Among 12 crystals that contain iridium, a crystal with a formation energy of −0.726 eV/atom within 0.080 eV/atom is sought. The formation energy is calculated for one candidate at a time, with PBE+U in VASP.

Values of mean atomic mass, already known, are tabulated for the candidates below.

| candidate | structure | mean atomic mass (u) |
|---|---|---|
| GdAl8Cd2Ir2 | Cmcm | 75.57 |
| Ba3NiIrO6 | R-3c | 68.99 |
| Eu2Zn10Ir3 | P4/mbm | 102.29 |
| Gd5Zn4Ir2 | Pbam | 130.20 |
| LiMnIrO4 | Imma | 45.44 |
| Gd2IrGe3 | P6_3/mmc | 120.77 |
| Sr3MnIrO6 | R-3c | 55.09 |
| Sr3FeIr2O9 | Cmcm | 56.48 |
| GdIr9Ge2 | I4_1/amd | 169.37 |
| Fe7IrO12 | C2/m | 38.76 |
| EuIn2IrSn2 | Cmcm | 135.21 |
| Eu3Ir4Ge4 | I-43m | 137.75 |

A trend is known from earlier results for crystals that contain iridium: a higher mean atomic mass mostly goes with a higher formation energy. It is applied here to guide the choice. Calculation of the first candidate, Eu3Ir4Ge4, yields −0.643 eV/atom. With the result too high, EuIn2IrSn2 is calculated next, as its mean atomic mass of 135.21 u is lower. The value obtained is −0.421 eV/atom. Contrary to the rule of thumb, the value for EuIn2IrSn2 lies further from the target. The mean atomic mass is therefore not the only factor, and the search goes on. A lower mean atomic mass is sought because the last value is too high. The candidate Gd2IrGe3 (120.77 u) is taken and gives −0.759 eV/atom. A value of −0.759 eV/atom is obtained for Gd2IrGe3, within the tolerance of the target, and the search is ended.